Share of In replaced by Y as a means of setting the effective electron mass of AlInO3 (R32)

The aim is to determine the share of In replaced by Y for which AlInO3 (R32) attains an effective electron mass of 0.366 mₑ, within a tolerance of 0.010 mₑ. The calculations are carried out in VASP with PBEsol. Calculations are available only at the following settings: 0, 25, 50, 75 and 100 %.

A first calculation at 75 % returns 0.429 mₑ. The result lies above the target. To establish the direction of the trend, a second run is performed at 50 %, with the result 0.371 mₑ. This value meets the target of 0.366 mₑ within the tolerance, which concludes the search.